Finding the biaxial strain in the (001) plane that gives ZrSiGe2O8 (Cmmm) a desired in-plane stress

Suppose we need the in-plane stress of ZrSiGe2O8 (Cmmm) to be 7.645 GPa, within 0.800 GPa. Calculations with rigid-ion Morse in LAMMPS tell us which biaxial strain in the (001) plane achieves this. Calculations are available only at the following settings: -1.6, -0.8, +0.8 and +1.6 %.

At -0.8 %, the first run gives -4.351 GPa. The value so far is too low. Since more stretching needs more tensile stress, the next setting to try is +1.6 %, which gives 7.586 GPa. This is within the tolerance, so the search ends here after two runs.